At which pressure does the shortest interatomic distance of Al2O3 (corundum) reach 1.874 Å, within 0.001 Å? This is determined by calculations with PBE in the unnamed code. Runs are possible only at the following settings: -2, -1, 0, 2.1, 4.5, 9, 15, 22.5 and 30 GPa.

The search begins at -2 GPa, which gives 1.880 Å. The value so far is too high. Since pressure usually brings the atoms closer together, the next setting was taken on the side this indicates: 4.5 GPa, which gave 1.863 Å.

A straight line through the last two runs reaches the target at about 0.3 GPa. The nearest available setting, 0 GPa, gives 1.874 Å. The result lies within the tolerance of the target, so the search was ended after three runs.

All runs described above are listed below in the order in which they were carried out.

```
pressure (GPa),shortest distance (Å)
-2,1.880
4.5,1.863
0,1.874
```